### Screening crystals that contain niobium for a given mean nearest-neighbour distance

Question: which of 10 crystals that contain niobium has a mean nearest-neighbour distance of 1.9972 Å, within 0.0100 Å? The mean nearest-neighbour distance is calculated with CHGNet 0.3.0 in the chgnet package, one candidate at a time.

For every candidate, the mean atomic mass is already known. It is listed below.

<table>
<tr><th>candidate</th><th>structure</th><th>mean atomic mass (u)</th></tr>
<tr><td>NbO2F</td><td>P4/mmm</td><td>36.0</td></tr>
<tr><td>LaNbO4</td><td>C2/c</td><td>49.3</td></tr>
<tr><td>Nb2MoO8</td><td>Cmm2</td><td>37.3</td></tr>
<tr><td>LaNbO4</td><td>I4_1/a</td><td>49.3</td></tr>
<tr><td>HfNbO4</td><td>I4_1/a</td><td>55.9</td></tr>
<tr><td>HfTi3Nb2N6</td><td>P3m1</td><td>49.3</td></tr>
<tr><td>KNbO3</td><td>R3m</td><td>36.0</td></tr>
<tr><td>NbGaO4</td><td>C2/m</td><td>37.8</td></tr>
<tr><td>NbMoSi2Ge2</td><td>F222</td><td>65.0</td></tr>
<tr><td>Nb3MoN4</td><td>P-6m2</td><td>53.8</td></tr>
</table>

For crystals that contain niobium, mean atomic mass and mean nearest-neighbour distance mostly rise together: a higher mean atomic mass, a larger mean nearest-neighbour distance. This guides which candidate comes next. The first candidate is NbGaO4. Its mean nearest-neighbour distance is 1.9116 Å. That is too low. So the next candidate has a higher mean atomic mass: LaNbO4 (C2/c), with 49.3 u. It gives 1.9989 Å. That matches 1.9972 Å. Search done after two runs.